## Selecting from crystals of three elements a crystal with a required density

The question in this section is which of 14 crystals of three elements has a density of 7.511 g/cm³, to within 0.200 g/cm³. The density was calculated one candidate at a time with PET-OMAD-S in UPET.

The table below gives the mean atomic mass of every candidate, which was known beforehand.

```json
[
  {"candidate": "LiLa2Ag3 (R-3m)", "mean atomic mass (u)": 101.4},
  {"candidate": "ZrCdH6 (R-3m)", "mean atomic mass (u)": 26.2},
  {"candidate": "Cd5Se2S3 (I-4m2)", "mean atomic mass (u)": 81.6},
  {"candidate": "GaInO2 (R3m)", "mean atomic mass (u)": 54.1},
  {"candidate": "LiAgSb2 (P4/nmm)", "mean atomic mass (u)": 89.6},
  {"candidate": "LiAl2Pd (Heusler)", "mean atomic mass (u)": 41.8},
  {"candidate": "AlGa7As8 (P3m1)", "mean atomic mass (u)": 69.7},
  {"candidate": "KPt2S3 (R-3m)", "mean atomic mass (u)": 87.6},
  {"candidate": "Cu4SiGe (Imma)", "mean atomic mass (u)": 59.1},
  {"candidate": "Al2GaP3 (Imm2)", "mean atomic mass (u)": 36.1},
  {"candidate": "GaAlSb2 (R-3m)", "mean atomic mass (u)": 85.1},
  {"candidate": "Ti4CN3 (Pm-3m)", "mean atomic mass (u)": 30.7},
  {"candidate": "Ca5Mg3C16 (Fmmm)", "mean atomic mass (u)": 19.4},
  {"candidate": "ZrSi5N8 (Pm)", "mean atomic mass (u)": 24.6}
]
```

In earlier results for crystals of three elements, the mean atomic mass and the density mostly rise together, with a higher mean atomic mass going with a higher density, and this guided the choice. The first candidate is AlGa7As8, and its density comes out as 5.085 g/cm³. The result falls short of the target, so LiLa2Ag3 was chosen for its higher mean atomic mass (101.4 u). It gives 7.641 g/cm³. As this falls within the tolerance, this crystal is the one sought, and no further crystals were examined.